The task: find the biaxial strain in the (001) plane at which GeNi2O4 (spinel) has a density of 6.140 g/cm³, give or take 0.010 g/cm³. Each trial is a PBEsol calculation run in VASP. Keep in mind that results can be obtained for -1.6, -0.8, 0, +0.8 and +1.6 % only, so those are the settings we can check.

We start at 0 %. The result is 6.121 g/cm³. The value so far is too low. Since stretching a crystal usually lowers its density, the next setting should be -1.6 %. It gives 6.219 g/cm³. With the target between the values at -1.6 % and 0 %, we choose -0.8 % next. This gives 6.169 g/cm³. No setting meets the target. The neighbouring settings -0.8 % and 0 % give results on either side of 6.140 g/cm³, yet both miss the tolerance. Of the two, 0 % comes closest with 6.121 g/cm³. Drawing a straight line between them, we would expect the target at about -0.32 %.